Dependence of the mean nearest-neighbour distance of Al2O3 (C2/m) on thickness of a film with (001) faces

At what thickness of a film with (001) faces does the mean nearest-neighbour distance of Al2O3 (C2/m) reach 1.7872 Å within 0.0010 Å? Runs with MACE-MPA-0 in MACE 0.3.16 settle this. Calculations are available only at 5.5, 11, 16.5 and 22 Å, so the answer must be chosen from these settings.

In the first run, at 5.5 Å, the value obtained is 1.7634 Å. The opening run, at the outermost setting, returned a value that is too low. The remaining candidates all lie on one side of it, so 11 Å follows, with a result of 1.7807 Å.

As the previous step helped but did not suffice, the setting is moved on to 22 Å. The result is 1.7908 Å. The runs at 11 Å and 22 Å fall on either side of the target. A run at 16.5 Å, lying between the two, gives 1.7867 Å. The result is within the tolerance, which ends the search after four runs.